Here is the question. Which of these 10 crystals of space group P3m1 that contain chlorine has a minimum direct gap of 5.09 eV, within 0.20 eV? We calculate the minimum direct gap one candidate at a time, with GLLB-SC in GPAW. One point on the geometry. The structures come from an earlier relaxation with PBE+D3(BJ). We do know the mean atomic mass of every candidate. The table lists it:

```
candidate  mean atomic mass (u)
As2Te2ICl                  94.6
CuBiSbCl                  107.4
Sc2Te2ICl                  84.6
SnNCl                      56.1
Cd2BrCl3                   68.5
Mg2BrCl3                   39.1
Sb2Te2ICl                 110.2
Bi2Te2ICl                 139.3
ZrPCl                      52.5
Zn2BrCl3                   52.8
```

We can lean on earlier results for crystals of space group P3m1 that contain chlorine. In those, the minimum direct gap is mostly smaller where the mean atomic mass is higher. So we pick candidates with that in mind.

1. Take Sb2Te2ICl first. It gives 1.14 eV.
2. The result is too low, so the next mean atomic mass should be lower. Zn2BrCl3 has 52.8 u. It gives 5.23 eV.

This meets 5.09 eV within the tolerance. So the search has found its crystal.